### Screening of crystals that contain niobium for a target value of effective electron mass

Among 11 crystals that contain niobium, a crystal with an effective electron mass of 0.99 mₑ ± 0.04 mₑ is sought. Candidates are calculated one after another using SIESTA at the PBE level. These calculations start from structures relaxed with a different method, PBEsol.

The band gap of each candidate is known from earlier calculations and is listed below.

```
candidate,band gap (eV)
NbInS2O2 (P2_1),1.535
LaYNb2O8 (P2),3.322
TaNbAl2O8 (Cm),3.615
TaNbAg2O6 (R-3),1.387
NbZn2BiN4 (Pm),0.843
Sr3ScNbO7 (I4mm),0.445
NbAsO4 (Cmmm),0.336
KLiNb2O6 (R3),2.666
Na2TaNbO6 (R3),2.556
NbAlO4 (C2/m),3.500
Ta3NbO10 (Pm),1.967
```

In earlier results for crystals that contain niobium, the band gap and the effective electron mass mostly rise together: a larger band gap goes with a larger effective electron mass. This trend is used in selecting the next candidate. Starting with NbAlO4, a value of 1.28 mₑ was obtained. To bring the value down, the search moved to a smaller band gap: KLiNb2O6, with 2.666 eV, gave 0.97 mₑ. The value falls within the tolerance, so the search was stopped at this crystal.